## Screening crystals with the cubic Laves structure that contain aluminium by lattice parameter a

This section describes a search over 9 crystals with the cubic Laves structure that contain aluminium. The target is a lattice parameter a of 10.11 Å, with a tolerance of 0.08 Å, and each lattice parameter a is computed with PBE in VASP 6.6.1, one candidate at a time.

Each candidate's mean atomic mass is already available and is shown in the table.

| candidate | mean atomic mass (u) |
|---|---|
| Zn2Al | 52.6 |
| AlO2 | 19.7 |
| AlCd2 | 83.9 |
| Ba2Al | 100.5 |
| Ti2Al | 40.9 |
| Al2Co | 37.6 |
| BeAl2 | 21.0 |
| Al2Ni | 37.6 |
| CsAl2 | 62.3 |

For crystals with the cubic Laves structure that contain aluminium, earlier calculations show that the lattice parameter a is mostly larger where the mean atomic mass is higher. We made use of this trend when choosing candidates.

For Al2Co, the first candidate, the calculated lattice parameter a is 6.94 Å. Since the value is too low, the next choice is Ba2Al, with a higher mean atomic mass of 100.5 u. Its result is 10.14 Å. That matches the target of 10.11 Å, and the search stops after two runs.